The target is an ionisation energy of 6.6 eV, with a tolerance of 0.1 eV. There are 13 films with (110) faces to choose from. Each ionisation energy comes from an HSE06 calculation in VASP. The crystal structures were relaxed with PBE before these calculations. Each candidate has a known band gap from previous calculations. The table shows these values.

| candidate | crystal structure | film | band gap (eV) |
|---|---|---|---|
| AlAs(110) | zinc blende | 8.1 Å | 1.9 |
| MgZn2O3(110) | Cmc2_1 | 9.7 Å | 3.5 |
| CsI(110) | CsCl type | 13.2 Å | 4.3 |
| Sn4PbTe5(110) | I4/mmm | 6.4 Å | 1.1 |
| PbSe(110) | rock salt | 4.4 Å | 2.2 |
| BiVO4(110) | I4_1/amd | 7.8 Å | 3.5 |
| Ga2Ag2TeS3(110) | – | 8 Å, Te at the surface | 2.6 |
| Na2ClF(110) | P4/mmm | 13.3 Å | 6.7 |
| ZnSnSb2(110) | I-42d | 9.0 Å | 0.6 |
| Ge2N2O(110) | Imm2 | 5.9 Å | 2.6 |
| ZnSe2(110) | Pa-3 | 9.0 Å | 1.8 |
| Ba2S3(110) | I4_1md | 8.6 Å | 3.1 |
| ZnTe(110) | zinc blende | 8.7 Å | 2.6 |

Earlier results for films with (110) faces show a trend. Those with a larger band gap mostly have a higher ionisation energy. This trend guides the choice of candidates.

For Sn4PbTe5(110), the first candidate, the ionisation energy is 4.3 eV. The value falls short of the target. The search moves to a larger band gap. CsI(110) has 4.3 eV and gives 5.6 eV. The last result is too low. A larger band gap should help, so Na2ClF(110) (6.7 eV) is calculated. It gives 8.1 eV. Result: none found. The band gap sought lies between 4.3 eV and 6.7 eV, judging by the search rule and the data gathered. Every candidate inside that window has already been tried. The best result belongs to CsI(110), at 5.6 eV.